Finding the strain along [001] under uniaxial stress that gives Al3Ga2InP6 (Cm) the wanted uniaxial stress

At what strain along [001] under uniaxial stress does the uniaxial stress of Al3Ga2InP6 (Cm) come to 0.708 GPa, within 0.100 GPa? This is settled by calculations with VASP using PBEsol. It should be kept in mind that the available settings are limited to -1.6, -0.8, +0.8 and +1.6 %.

The opening run is made at -0.8 % and returns -0.642 GPa. The result so far was too low, and since more stretching needs more tensile stress, the next run used +0.8 %, which gave 0.667 GPa. As this result falls within the tolerance around the target of 0.708 GPa, the search stopped at this point.